Target: band gap of 2.21 eV (tolerance 0.09 eV). Candidates: 10 crystals that contain iodine. Method: vdW-DF-cx, SIESTA 5.4.2, one candidate per run. Structure relaxation was carried out with PBE+D3(BJ) prior to the calculations reported here.

Mean atomic mass of the candidates, known in advance:

| candidate | structure | mean atomic mass (u) |
|---|---|---|
| ZrPtP2I2 | Pm | 100.34 |
| TaMoAs2I2 | Cm | 113.42 |
| BiSbI6 | R3 | 136.52 |
| SbAsI6 | R3 | 119.76 |
| YSbI6 | R3 | 121.51 |
| InSbI6 | R3 | 124.75 |
| Hg2IO | C2/c | 136.02 |
| TaFeP2I2 | P-6m2 | 92.09 |
| ScSbI6 | R3 | 116.01 |
| SnPbI6 | R3 | 135.91 |

Trend used for selection, valid for crystals that contain iodine: a higher mean atomic mass usually goes with a larger band gap, according to earlier results.

1. TaMoAs2I2 is calculated first. Result: 0.00 eV.
2. The result falls short of the target. The next choice, BiSbI6, has a higher mean atomic mass of 136.52 u and gives 2.16 eV.

Search complete: this crystal meets 2.21 eV.